**The biaxial strain in the (111) plane required for a set in-plane stress in Cr4AlCuS8 (F-43m)**

Problem: find the biaxial strain in the (111) plane for which the in-plane stress of Cr4AlCuS8 (F-43m) equals 1.80 GPa within a tolerance of 0.30 GPa. Calculations use PET-OMat-S in UPET 0.3.1. Consider only -2, -1, +1 and +2 %, since runs at any other setting are not possible here.

Start with -1 %. The result is -1.71 GPa.

With the value too low, the next setting is chosen on the side indicated by the fact that more stretching needs more tensile stress. This is +1 %, and the result is 1.63 GPa.

The tolerance is satisfied, and the search is complete.